With PBEsol in Quantum ESPRESSO, the formation energy of 11 crystals of space group Imm2 is calculated in turn to find one within 0.0600 eV/atom of −0.6412 eV/atom.

For all candidates the mean atomic mass is known beforehand:

| candidate | mean atomic mass (u) |
|---|---|
| Sc2Al2GaP5 | 37 |
| HfMo4CN4 | 63 |
| AgAu3Bi4O8 | 104 |
| SrCaTi2O6 | 32 |
| CaSi6N8 | 21 |
| Sc2Al2GaSb5 | 82 |
| Fe3CoNi3 | 58 |
| CrOsW2O12 | 50 |
| Sc2Al2GaAs5 | 59 |
| Al3AsP2 | 36 |
| TaNbSb2 | 129 |

Among crystals of space group Imm2, a higher mean atomic mass mostly goes with a higher formation energy, according to earlier results. The search uses this.

1. The first result, for CrOsW2O12, is −1.7192 eV/atom.
2. That is too low, so a crystal with a higher mean atomic mass comes next: Sc2Al2GaSb5, with 82 u. It gives −0.2026 eV/atom.
3. A straight line through the last two results puts the target at a mean atomic mass of about 73 u. Of the crystals left, HfMo4CN4 comes nearest (63 u), and it gives −0.6017 eV/atom.

That meets the target of −0.6412 eV/atom, and the search stops after three runs.